**Tuning the volume per atom of InAlN2 (Cm) through the biaxial strain in the (001) plane**

This section searches for the biaxial strain in the (001) plane at which InAlN2 (Cm) has a volume per atom of 12.893 Å³, within 0.020 Å³. The runs use PBEsol in the unnamed code. Results are available for -0.75, 0, +0.75 and +1.5 %, and nowhere in between.

First, at 0 %: 12.794 Å³. The value so far is too low. Since stretching a crystal usually gives it more volume, the next run uses +1.5 %, which gives 13.012 Å³. Drawing a straight line through the last two results puts the target near +0.68 %. The closest setting on offer, +0.75 %, gives 12.904 Å³. Since this lies within the tolerance of the target, no further runs are needed.